### Searching crystals of space group C2/c that contain oxygen for a given band gap

There are 13 candidates, all crystals of space group C2/c that contain oxygen. The goal is a band gap of 7.823 eV, with a tolerance of 0.200 eV. Calculations use r2SCAN in GPAW 26.7.0, one crystal at a time. Before these calculations, each structure was relaxed with PBEsol.

Below, each candidate appears with its known mean atomic mass.

| candidate | mean atomic mass (u) |
|---|---|
| Ba2HgO3 | 87 |
| CO2 | 15 |
| CaSiSnO5 | 33 |
| NaVO3 | 24 |
| VAg3O4 | 55 |
| SnO2 | 50 |
| SiO2 | 20 |
| TaAlO4 | 45 |
| CaCoSi2O6 | 25 |
| Cu2GeO2 | 46 |
| NbAg3O4 | 60 |
| Cu2PbO2 | 73 |
| TiGe2O6 | 32 |

Earlier results for crystals of space group C2/c that contain oxygen show a trend. Those with a higher mean atomic mass mostly have a smaller band gap. This guides the choice.

NbAg3O4 is calculated first. It gives 1.193 eV. The value lies below the target. A candidate with a lower mean atomic mass is needed. SiO2, at 20 u, gives 6.382 eV. The result falls short of the target. So the search moves to a lower mean atomic mass, picking CO2 (15 u). The result is 7.737 eV. This is the crystal that was looked for. The search took three runs.